This memo sets out a search among 10 crystals that contain gallium for a formation energy of -2.079 eV/atom within 0.070 eV/atom, calculating one candidate at a time with PBE in SIESTA 5.4.2.

The table below lists the volume per atom of every candidate, as obtained in earlier calculations.

| candidate | volume per atom (Å³) |
|---|---|
| Ga2Ni3Sb2 (C2/m) | 17.4 |
| AlGa2SbP2 (P3m1) | 24.0 |
| Ga3InP4 (R3m) | 22.6 |
| YAl2GaN4 (P-42m) | 12.8 |
| GaAlP2 (P-4m2) | 21.2 |
| Al2Ga2SiO8 (C2/m) | 10.3 |
| Zn6GaBi (R-3m) | 18.3 |
| GaN (wurtzite) | 11.9 |
| GaCuF4 (Cmmm) | 13.2 |
| GaInP2 (Aem2) | 24.0 |

In crystals that contain gallium, earlier calculations show the formation energy tending to be higher when the volume per atom is larger. Candidates are chosen with this in mind.

The first calculation, for AlGa2SbP2, yields -0.337 eV/atom. Since the value is too high, the search moves to a smaller volume per atom and takes GaCuF4 (13.2 Å³), which yields -2.037 eV/atom. This crystal fits the target, and the search stops here.